At which strain along [001] under uniaxial stress does the transverse strain of Si (diamond) reach −0.257 %, within 0.050 %? Calculations with PET-OMat-S in UPET 0.3.1 answer this. We are restricted to the settings -2, -1, +1 and +2 %, since these are the only ones for which calculations can be run.

The first run, at −2 %, gives 0.559 %.

The value so far is too high. Since a crystal that is stretched in one direction usually shrinks across it, the next setting lies on the side that corrects this, and it is −1 %. It gives 0.283 %.

A linear estimate from the last two runs places the target near +1.0 %. We take the nearest available setting, +1 %, and obtain −0.263 %.

The target of −0.257 % is thus met within the tolerance, and the search ends.